We want the biaxial strain in its plane at which Mg4I5Br3 (single layer) has an electron affinity of 2.981 eV, to within 0.010 eV. The runs use PBE in VASP. The available settings are 0, +1.5, +3 and +4.5 %. There are no runs at any other setting.

The first calculation, at +4.5 %, yields 3.089 eV. Too high at an extreme setting means the search can only move one way. The next run uses +1.5 % and returns 2.884 eV. Draw a straight line through the last two points: it hits the target near +2.9 %. We take +3 %, the closest setting, and get 2.982 eV. That is within the tolerance, so the search stops here.